At what thickness of a film with (110) faces does the electron affinity of AlSb (zinc blende) reach 4.090 eV, to within 0.010 eV? We answer this with calculations using LAK in VASP 6.6.1. All geometries were taken from earlier relaxations with PBEsol. It should be borne in mind that the computations are limited to 6.5, 10.9, 15.2 and 19.6 Å.

A first calculation at 19.6 Å yields 3.995 eV.

With the first run made at a limit of the range and its value too low, settings on only one side are left for consideration. 15.2 Å is selected next. The result is 4.089 eV.

We are within the tolerance, so the search is complete.